# Which of the crystals that contain selenium has the wanted band gap?

Consider 10 crystals that contain selenium. Using r2SCAN0 in VASP 6.6.1, we calculate the band gap candidate by candidate until one reaches 1.54 eV within 0.05 eV. The crystal structures used here had been relaxed beforehand with another method, PBE+D3(BJ).

Each candidate is listed below together with its mean atomic mass, which is known beforehand.

| candidate | structure | mean atomic mass (u) |
|---|---|---|
| BiSbTe2Se | Cm | 133.0 |
| Hf2TiSe3S3 | P3m1 | 82.0 |
| BiSbTe2Se | R3m | 133.0 |
| ZrSe2 | CdI2 type | 83.1 |
| PtSnSe2S2 | Pm | 89.3 |
| AsPTe2Se | R3m | 88.0 |
| WMoSe2S2 | P3m1 | 83.6 |
| GaInSeS | P-6m2 | 73.9 |
| ScAsTe2Se | R3m | 90.8 |
| HfSnSeS3 | P3m1 | 78.7 |

For crystals that contain selenium, earlier results indicate that mean atomic mass and band gap mostly run against each other. A higher mean atomic mass tends to mean a smaller value of band gap, and we let this steer the search.

Beginning with HfSnSeS3, we find 2.14 eV. This is too high, so we turn to a crystal with a higher mean atomic mass: ScAsTe2Se, whose mean atomic mass is 90.8 u. It gives 0.92 eV. From a linear estimate through the last two results, the target should lie at a mean atomic mass near 84.7 u. Of the candidates still open, WMoSe2S2 at 83.6 u is nearest. It gives 1.38 eV. If the last two results are joined by a straight line, the target falls at a mean atomic mass of about 81.1 u. The remaining candidate closest to this is Hf2TiSe3S3, with 82.0 u, and we find 1.63 eV. The value lies above the target, so the next candidate should have a higher mean atomic mass. We take ZrSe2, with 83.1 u, and obtain 1.53 eV. This is the crystal we were looking for, and it took five runs to find it.